## Crystals of space group P3m1 that contain sulfur: looking for a chosen minimum direct gap

Here the task is to find, among 10 crystals of space group P3m1 that contain sulfur, a crystal whose minimum direct gap is 1.6 eV, with a tolerance of 0.1 eV. Each candidate is calculated separately with HSE06, running PySCF 2.15.1. Before these calculations, the structures had been relaxed with another method, namely PBEsol. The following table gives the mean atomic mass of the candidates, which is known beforehand.

| candidate | mean atomic mass (u) |
|---|---|
| Zn2CdS3 | 56.6 |
| Cd3TeSeS | 96.0 |
| Zn4TeS3 | 60.7 |
| Ge3TeSeS | 76.1 |
| CdZnS2 | 60.5 |
| LiInS2 | 46.5 |
| CdHgSeS | 106.0 |
| Cd4TeSe2S | 95.9 |
| Cd2TeS | 96.1 |
| Cd4SeS3 | 78.1 |

Within crystals of space group P3m1 that contain sulfur, earlier results point to a trend: the mean atomic mass and the minimum direct gap mostly move in opposite directions. I choose the next candidate with this in mind. My first choice is Ge3TeSeS, with a result of 0.6 eV. Since the value lies below the target, I choose a crystal with a lower mean atomic mass. This is LiInS2 (46.5 u), which gives 1.5 eV. That meets the target 1.6 eV within the tolerance, so the search ends with this crystal.